The aim is to find the pressure at which the lattice parameter c of BiSCl (Pnma) reaches 9.239 Å, within 0.020 Å. This is determined by calculations with PBE+D3 in CP2K 2026.2. The runs are restricted to the settings 0, 1.5, 3 and 6 GPa.

Starting at 0 GPa gave 9.662 Å. As the result is too high and pressure usually shortens the lattice parameters, the search was moved accordingly. With 3 GPa, 9.403 Å was obtained. Joining the last two results by a straight line puts the target at roughly 4.9 GPa. At 6 GPa, the nearest available setting, the result was 9.227 Å. The target of 9.239 Å is thereby met within the tolerance, and the search was stopped.